Among 11 crystals of two elements, find one with a minimum direct gap of 0.736 eV (tolerance 0.100 eV). Calculations: PBEsol in Elk 10.4.9, one candidate per run. The crystal structures used here were relaxed with LDA first.

Each candidate's mean atomic mass is known in advance:

\begin{tabular}{lrr}
\hline
candidate & structure & mean atomic mass (u) \\
\hline
GaP & zinc blende & 50.3 \\
SiC & R-3m & 20.0 \\
CdTe & zinc blende & 120.0 \\
GaP & wurtzite & 50.3 \\
MgTe & zinc blende & 76.0 \\
SiGe & R-3m & 50.4 \\
AlN & wurtzite & 20.5 \\
CsAu & CsCl type & 164.9 \\
SiGe & zinc blende & 50.4 \\
GaP & R-3m & 50.3 \\
ZrO2 & P4\_2/nmc & 41.1 \\
\hline
\end{tabular}

Among crystals of two elements, those with a higher mean atomic mass have mostly had a smaller minimum direct gap in earlier results. That guides which candidate to try.

1. Starting with GaP (R-3m): 1.208 eV.
2. Above the target. A higher mean atomic mass is tried with MgTe (76.0 u), which gives 2.493 eV.
3. That went against the rule of thumb: MgTe is further from the target, so more than the mean atomic mass matters. Since the value is too high, the next candidate is CdTe, whose mean atomic mass is higher (120.0 u). Result: 0.755 eV.

It matches 0.736 eV, which ends the search after three runs.